Calculations with r2SCAN in VASP 6.6.1 are used to find the biaxial strain in the (001) plane at which Pd2As (Cmc2_1) has an in-plane stress of −0.95 GPa. A deviation of up to 0.20 GPa is accepted. Runs can only be done at -1.5, -0.75, +0.75 and +1.5 %.

The first setting is +0.75 %, and it gives 1.00 GPa. The current result is too high, and more stretching needs more tensile stress. The search therefore continues with −0.75 %, which gives −0.96 GPa. That meets the target within the tolerance, so the search finishes with two runs. An interpolation between the runs puts exactly −0.95 GPa at about −0.742 %.